Finding the pressure at which TiAl (P4/mmm) attains a chosen product of resistivity and mean free path

The aim here is to find at which pressure the product of resistivity and mean free path of TiAl (P4/mmm) comes to 8.55 ×10⁻¹⁶ Ω m², within 0.02 ×10⁻¹⁶ Ω m². I answer this with PBE calculations in GPAW. Calculations can be carried out only at the following settings: 0, 1.5, 3 and 6 GPa.

My first run used 0 GPa and gave a value of 8.98 ×10⁻¹⁶ Ω m². Starting from an extreme setting gave a value that was too high. With every remaining setting on one side, 3 GPa was tried next, and the result was 8.76 ×10⁻¹⁶ Ω m². The last two runs, joined by a straight line, point to about 5.9 GPa. At 6 GPa, the closest available setting, I obtained 8.54 ×10⁻¹⁶ Ω m². I consider the search complete at 6 GPa, where I obtain 8.54 ×10⁻¹⁶ Ω m². In all, it required three runs.

Below, each of the runs described above appears in the order in which I performed it.

| pressure (GPa) | resistivity × mean free path (×10⁻¹⁶ Ω m²) |
|---|---|
| 0 | 8.98 |
| 3 | 8.76 |
| 6 | 8.54 |